**Screening crystals that contain carbon for a chosen value of density**

Using PBE in the unnamed code, we calculate the density of 12 crystals that contain carbon one at a time until one reaches 4.73 g/cm³, within 0.40 g/cm³.

The following list gives the known mean atomic mass for all candidates.

```
candidate        mean atomic mass (u)
KBe5C2 (P6/mmm)                  13.5
Cr2AlC (P-6m2)                   35.7
PtC (CsCl type)                 103.5
Ti2C5 (P-3m1)                    22.3
GaC2 (Pn-3m)                     31.2
Pd3PbC (Pm-3m)                  107.7
NbRu3C (Pm-3m)                   81.6
Si2C3 (P6/mmm)                   18.4
Hf5C3 (Cmmm)                    116.1
Si5GeC6 (P3m1)                   23.8
BeC2 (R-3m)                      11.0
PC2 (C2/m)                       18.3
```

Earlier results for crystals that contain carbon show that those with a higher mean atomic mass mostly have a higher density, and we use this to guide the choice of the next candidate.

The first candidate is Si2C3, whose density comes out at 2.51 g/cm³. Since the result is below the target, we turn to a crystal with a higher mean atomic mass, namely Cr2AlC (35.7 u). It gives 4.67 g/cm³. This is the crystal we were looking for, so the search ends here after two runs.